Runs with PBEsol in VASP 6.6.1 determine at which biaxial strain in the (001) plane the strain normal to the plane of FeCo2Si (Heusler) comes to 1.864 %, within 0.200 %. Runs are possible only at the following settings: -1, -0.5, +0.5 and +1 %.

First run at +0.5 %: -0.709 %.

The value so far is too low. Since a crystal that is stretched in a plane usually gets thinner across it, the next run uses -1 %, which gives 1.728 %.

This meets the target within the tolerance. The search ends after two runs.